## Finding the pressure that gives Ta2O5 (Cmmm) the wanted lattice parameter b

Target for Ta2O5 (Cmmm): a lattice parameter b of 13.094 Å, within 0.008 Å. I change the pressure and calculate each setting with PBE in SIESTA 5.4.2. Runs are possible at 0, 2.5, 5 and 7.5 GPa and at no other setting.

Starting at 0 GPa, I get 13.152 Å.

So far the result is too high. I know that pressure usually shortens the lattice parameters, so the next setting to try was 5 GPa. It gave 13.038 Å.

Drawing a straight line through the last two points puts the target near 2.5 GPa. At 2.5 GPa, the nearest available, the result is 13.093 Å.

This is within tolerance, so the search ends after three runs.

All runs from this entry, in the order I carried them out, are in the table below.

\begin{tabular}{lr}
\hline
pressure (GPa) & b (Å) \\
\hline
0 & 13.152 \\
5 & 13.038 \\
2.5 & 13.093 \\
\hline
\end{tabular}